Searching crystals of space group P3m1 for the desired transverse speed of sound

Which of 12 crystals of space group P3m1 has a transverse speed of sound of 1.758 km/s, within 0.100 km/s? The candidates were calculated one at a time with PET-MAD-S 1.6 in UPET to answer this.

Earlier calculations give the mean nearest-neighbour distance of every candidate, and these values are collected in the following table.

| candidate | mean nearest-neighbour distance (Å) |
|---|---|
| SnPbC2 | 2.22 |
| Zn5HgTe3S3 | 2.47 |
| Cd8Te4SeS3 | 2.64 |
| Zn3Hg3Te4Se2 | 2.64 |
| Si5Ge | 2.36 |
| GaIn2As2P | 2.51 |
| Ge3C | 2.12 |
| ReWMoO9 | 1.87 |
| Mg2CdTe2Se | 2.70 |
| LiInS2 | 2.41 |
| ZrHfCN | 2.27 |
| YZnAgP2 | 2.58 |

Earlier results for crystals of space group P3m1 show that those with a larger mean nearest-neighbour distance mostly have a lower transverse speed of sound, and this guided the choice of candidates.

Starting with GaIn2As2P, the calculation yields 2.430 km/s.

To bring the value down, the search moves to a larger mean nearest-neighbour distance and takes Mg2CdTe2Se (2.70 Å), which gives 1.840 km/s.

This crystal meets the target within the tolerance and ends the search.